The aim here is to find the strain along [001] under uniaxial stress at which SiGeSn2O8 (Cmm2) has a volume per atom of 10.335 Å³, to within 0.007 Å³, using PBEsol in VASP. Runs are only possible at the following settings: -4.5, -3, -1.5 and 0 %.

A first calculation at -3 % yields 10.243 Å³. It is well established that stretching a crystal usually gives it more volume. With the current value too low, the sensible next choice is 0 %, and it yields 10.335 Å³. The result falls within the tolerance, which completes the search in two runs.